Target: a volume per atom of 10.7 Å³ for TaNbN2 (P-6), within 0.1 Å³. Variable: biaxial strain in the (0001) plane. Method: PBEsol in GPAW 26.7.0. Only the settings -3, -1.5, 0, +1.5 and +3 % are accessible to the calculations.

At 0 %, the first calculation yields 11.2 Å³. With the result too high, the search turns to the side indicated by physics: stretching a crystal usually gives it more volume. Accordingly, -1.5 % is run next and returns 11.0 Å³.

A straight line through the last two runs reaches the target at about -3.8 %. The nearest available setting is -3 %, which gives 10.7 Å³. The result matches 10.7 Å³ within the tolerance. The search ends here.